Search over the shear strain between [11-20] and [0001] for a desired minimum direct gap of Al3As2P (P3m1)

For Al3As2P (P3m1), the aim is a minimum direct gap of 2.75 eV within 0.01 eV. The shear strain between [11-20] and [0001] is varied, and each setting is calculated with HSE06+D3(BJ) in the unnamed code. The geometries were taken from an earlier relaxation with PBE. The available settings for this search are 0, +1.5, +3 and +4.5 %, so the answer has to be taken from these alone.

Starting at 0 %, we obtain 2.86 eV. The starting setting was at one end of the range, and the value it produced is too high. This leaves only settings on one side to try. We therefore continue with +3 %, which yields 2.80 eV. Drawing a straight line through the two most recent points gives roughly +5.5 % for the target. The closest setting we can use is +4.5 %, and it yields 2.75 eV. This is within the tolerance of the target, so the search ends here.